Dependence of the density of Nb3CrMoN5 (P3m1) on the pressure

At what pressure does the density of Nb3CrMoN5 (P3m1) come to 8.253 g/cm³, within 0.010 g/cm³? To find out, calculations were run with PET-MAD-S 1.6 in UPET 0.3.1. Calculations are available only at the settings 0, 3, 6 and 9 GPa.

The initial run is made at 0 GPa and gives 8.069 g/cm³.

It is established that pressure raises the density. Since the value so far is too low, the search moved to 6 GPa, where the calculation gave 8.259 g/cm³.

That result is within the tolerance, and the search is complete after two runs.

Exactly 8.253 g/cm³ would correspond, by interpolation between the runs, to about 5.81 GPa.